Calculations with MACE-MPA-0 in MACE 0.3.16 are run on 12 crystals that contain gallium, one after the other, until one has a maximum zone-centre phonon frequency without LO shift of 655 cm⁻¹ within 20 cm⁻¹.

The table below gives the known mean atomic mass for each candidate.

| candidate | structure | mean atomic mass (u) |
|---|---|---|
| Al7GaCu4 | R3m | 42.73 |
| Y4GaN5 | R-3m | 49.54 |
| GaInP2 | R3m | 61.62 |
| AlGa4InN6 | Cm | 42.06 |
| ZrGa2 | Cmcm | 76.89 |
| GaNi2As | Pmn2_1 | 65.51 |
| SrZrGa2O6 | R32 | 41.43 |
| Al4GaSb5 | R3m | 78.65 |
| Mn3Ga2Co6Ge | P-3m1 | 60.87 |
| Al2GaP2N | P3m1 | 33.27 |
| TiGaNiCu | P4mm | 59.96 |
| Al2GaAsN2 | P2_1 | 37.77 |

Earlier data on crystals that contain gallium show a trend. A higher mean atomic mass mostly comes with a lower maximum zone-centre phonon frequency without LO shift.

GaNi2As is calculated first. The maximum zone-centre phonon frequency without LO shift is 234 cm⁻¹.

This is too low. A crystal with a lower mean atomic mass is next: Al2GaP2N, with 33.27 u. It gives 650 cm⁻¹.

This crystal matches the target. No further candidates are needed.